Setting the longitudinal speed of sound of Au (fcc): a search over pressure

Au (fcc): the pressure is sought at which the longitudinal speed of sound equals 3.18 km/s within 0.02 km/s. Runs use PET-OMAD-S in UPET 0.3.1. The available settings are limited to 0, 1.5, 3, 4.5 and 6 GPa.

Starting at 0 GPa, the calculation gives 3.09 km/s. The first run used the setting at one end of the range, and its value came out too low. That leaves only the settings on one side, so 1.5 GPa is tried next. It gives 3.15 km/s.

Not far enough yet. Continuing in the same direction to 4.5 GPa: 3.31 km/s. Target between 1.5 GPa and 4.5 GPa. Intermediate run at 3 GPa: 3.23 km/s. The search ends without a match. Settings 1.5 GPa and 3 GPa are adjacent and bracket the target of 3.18 km/s. Neither result is within tolerance. Closest: 1.5 GPa, with 3.15 km/s. A straight line between them gives about 2.1 GPa.